MgSiO3 (R3c): setting the volume per atom by changing the biaxial strain in the (0001) plane

This search looks for the biaxial strain in the (0001) plane at which the volume per atom of MgSiO3 (R3c) comes to 8.960 Å³, within 0.030 Å³. Each run uses PBE in GPAW 26.7.0. Only the values -2.4, -1.2, 0, +1.2 and +2.4 % can be sampled in the calculations.

At 0 %, the first run gives 8.708 Å³.

The value is too low at this point. We moved to +1.2 %, since stretching a crystal usually gives it more volume. The new value is 8.859 Å³.

From a straight line through the last two points, the target lies at about +2.0 %. The run at +2.4 % gives 9.014 Å³.

The search stops here with no result within the tolerance. The neighbouring settings +1.2 % and +2.4 % bracket the target of 8.960 Å³. The closer one is +2.4 %, at 9.014 Å³. A linear estimate between them puts the target at about +2.0 %.